At which strain along [100] under uniaxial stress does the band gap of Al3B5N8 (Cm) come to 3.909 eV, within 0.008 eV? This was determined from r2SCAN calculations in GPAW. Apart from -2, -1, 0, +1 and +2 %, no settings are accessible to the runs.

The first run, at -2 %, gives 3.718 eV.
A result that is too low at the edge of the range leaves only one direction open. Accordingly, -1 % was chosen next, giving 3.804 eV.
The linear estimate based on the last two points is about +0.2 %. Since 0 % is the nearest setting that can be used, it was run next and yields 3.867 eV.
From a straight line through the two most recent results, the target should be met near +0.7 %. The run was made at +1 %, the nearest possible setting, giving 3.893 eV.
A straight line through the last two runs reaches the target at about +1.6 %. The nearest available setting is +2 %, which gives 3.914 eV.
This meets the target: at +2 %, 3.914 eV is obtained, after five runs in total.